A target Young's modulus among crystals of space group Pmmm

This search covers 12 crystals of space group Pmmm. The goal is a Young's modulus of 487 GPa, within 20 GPa. Each candidate is calculated in turn with PBEsol in the unnamed code.

Previously calculated values of the mean nearest-neighbour distance are shown below. Each row is one candidate.

| candidate | mean nearest-neighbour distance (Å) |
|---|---|
| Zn2NiPt | 2.55 |
| HfTa3C4 | 2.22 |
| Pb4Se3S | 3.01 |
| IrRuWMo | 2.73 |
| MnZnNiRh | 2.53 |
| Y3Sc4AlN8 | 2.23 |
| MgZnCdSnO4 | 2.31 |
| Al4CoNi2Rh | 2.48 |
| Ag3Pt | 2.80 |
| VWB4 | 1.93 |
| Zn2NiCu | 2.52 |
| Sc3GaN4 | 2.19 |

Candidates are chosen with one trend in mind. In earlier results for crystals of space group Pmmm, those with a larger mean nearest-neighbour distance mostly show a lower Young's modulus. First, Zn2NiCu is calculated. It gives 141 GPa. The result is below the target. The next candidate should have a smaller mean nearest-neighbour distance. That is VWB4, at 1.93 Å, which gives 500 GPa. This crystal is the one that was searched for.